Finding the share of Pt replaced by Au at which Pt (fcc) reaches a target density of states near the Fermi level

Target: a density of states near the Fermi level of 0.8 states/eV per atom for Pt (fcc), within 0.1 states/eV per atom. Setting to vary: share of Pt replaced by Au. Each value is calculated with LDA in VASP 6.6.1. The available settings are 12.5, 50, 75 and 100 %. No other values can be run.

The search begins at 12.5 %, where the value is 1.2 states/eV per atom.

The first run used the setting at one end of the range, and its value came out too high. Only settings on one side remain, so 75 % is next. It gives 0.4 states/eV per atom.

The last two runs define a straight line. It meets the target at roughly 44 %. At 50 %, the nearest setting, we get 0.8 states/eV per atom.

This is within the tolerance. The search ends after three runs.

The table sums up the runs. The rows follow the order of calculation.

| share replaced (%) | DOS within 0.4 eV of the Fermi level (states/eV per atom) |
|---|---|
| 12.5 | 1.2 |
| 75 | 0.4 |
| 50 | 0.8 |